## Searching crystals that contain titanium for a target phonon-limited resistivity at 300 K

Among 13 crystals that contain titanium, one with a phonon-limited resistivity at 300 K of 45.6 μΩ cm is sought, within 1.0 μΩ cm. The candidates are calculated one by one with PBEsol in the unnamed plane-wave code.

Previously calculated values of the Drude plasma energy are shown below. Each row is one candidate.

| candidate | structure | Drude plasma energy (eV) |
|---|---|---|
| TiTaMo4 | Cmmm | 6.7 |
| TiAlNi2 | Heusler | 4.3 |
| TiRh3 | Cu3Au type | 6.1 |
| ZrTiSi3Ge | C2 | 5.2 |
| TiTaRe2 | P4mm | 5.9 |
| TiTaMo2 | Heusler | 7.9 |
| TiN | rock salt | 7.9 |
| Ti2AlRu3 | P4/mmm | 5.0 |
| Ti3Mo2 | R-3m | 4.3 |
| ZrTiIrMo | F-43m | 5.1 |
| Ti2NiW | P4/mmm | 4.8 |
| TiW | Fd-3m | 7.2 |
| TiVCN | R3m | 5.1 |

For crystals that contain titanium, earlier data link Drude plasma energy and phonon-limited resistivity at 300 K in opposite directions. A higher Drude plasma energy mostly comes with a lower phonon-limited resistivity at 300 K. The search follows this link. The first crystal tried is TiTaMo4, with a phonon-limited resistivity at 300 K of 5.8 μΩ cm. This lies below the target. Next is TiAlNi2, whose Drude plasma energy is lower, at 4.3 eV. Its result is 45.1 μΩ cm. This crystal is the one that was searched for.